The task is to find the biaxial strain in the (100) plane at which ZrGeO4 (Pmn2_1) has an effective hole mass of 1.98 mₑ. A result within 0.01 mₑ counts. We use LDA in VASP. The crystal structures were relaxed beforehand, with r2SCAN. Keep in mind that we cannot pick any setting we like. Runs exist for -1.5, 0, +1.5 and +3 % and nothing else.

The first run is at 0 %. It gives 1.78 mₑ. That is too low. One run does not tell us which way to go. So we make a second run, at +1.5 %. It gives 1.87 mₑ. From a straight line through the last two results, we expect the target near +3.3 %. The nearest setting on offer is +3 %. There we get 1.98 mₑ. Target met. At +3 % the result is 1.98 mₑ. The search took three runs in all.